The target was a mean nearest-neighbour distance of 2.48 Å, within 0.02 Å. The candidates were 12 crystals that contain sulfur. I calculated one at a time, with PBE in VASP 6.6.1.

For guidance I used the mean atomic mass, which is known for all of them:

| candidate | mean atomic mass (u) |
|---|---|
| CaMgCuS3 (P-6) | 37.4 |
| TaSbS5 (I4mm) | 66.1 |
| LaCuSO (P4/nmm) | 62.6 |
| ZrPbS3 (Pnma) | 78.9 |
| Cd7Se5S2 (R-3m) | 89.0 |
| Cd5Se4S (I-4m2) | 91.0 |
| Zn2Cd4TeS5 (P3m1) | 72.4 |
| Ga2TeS (Pmn2_1) | 74.8 |
| Pb5Se2S3 (Imm2) | 129.0 |
| Zn2CdS3 (Cmc2_1) | 56.6 |
| CaS (rock salt) | 36.1 |
| NiRh2S4 (spinel) | 56.1 |

Earlier results for crystals that contain sulfur show that those with a higher mean atomic mass mostly have a larger mean nearest-neighbour distance. I used that to pick the next candidate. Pb5Se2S3 came first, with a result of 2.98 Å. Too high. Next was Zn2Cd4TeS5, with a lower mean atomic mass of 72.4 u. The result was 2.49 Å. That matches 2.48 Å within the tolerance. This is the one. It took two runs.